**Which biaxial strain in the (010) plane gives TiO2 (Pbcn) the wanted strain normal to the plane**

The target is a strain normal to the plane of -2.914 % for TiO2 (Pbcn), within 0.300 %, and the setting to find is the biaxial strain in the (010) plane. The runs used PBE in VASP. We can only run the calculations at -3, -1.5, +1.5 and +3 %.

I started at -3 %, which gives 3.311 %. The value so far is too high. Since a crystal that is stretched in a plane usually gets thinner across it, the next run was -1.5 %, which gave 1.585 %. A linear estimate through the last two runs gives about +2.4 %. +3 % is the nearest setting there, with -2.820 %. That is close enough to -2.914 %, so no further runs are needed.